Which of the 11 crystals that contain ruthenium reaches a density of states near the Fermi level of 0.238 states/eV per atom, within 0.040 states/eV per atom? The candidates are calculated in turn with WC, using FLEUR MaX-R8.1. The calculations use structures that had previously been relaxed with PBE. The candidates and their known mean atomic mass are as follows.

| candidate | structure | mean atomic mass (u) |
|---|---|---|
| RuB4 | Pnnm | 28.86 |
| RuO2 | rutile | 44.36 |
| Al3NiRu | I4mm | 48.14 |
| RuOs | Cmmm | 145.65 |
| Ru6WMo | P-6m2 | 110.78 |
| SrRuO3 | cubic perovskite | 47.34 |
| TiCoCuRu | P4mm | 67.85 |
| NiPdRuSi6 | I4mm | 48.30 |
| IrRuSi4 | R-3m | 67.61 |
| CoRuSi4 | R-3m | 45.39 |
| NiRu2Mo | P-6m2 | 89.20 |

Earlier results for crystals that contain ruthenium show that those with a higher mean atomic mass mostly have a higher density of states near the Fermi level. This guides the choice of the next candidate. Starting with Al3NiRu, the density of states near the Fermi level is found to be 0.319 states/eV per atom. This is too high, so a crystal with a lower mean atomic mass is chosen next: RuO2, with a mean atomic mass of 44.36 u. It gives 0.589 states/eV per atom. The result for RuO2 moved away from the target, against the rule of thumb, so the mean atomic mass is not all that counts. The search continues. Since the value lies above the target, RuB4 follows, with its lower mean atomic mass of 28.86 u. It yields 0.241 states/eV per atom. Since this is within the tolerance, this crystal is the one that was looked for.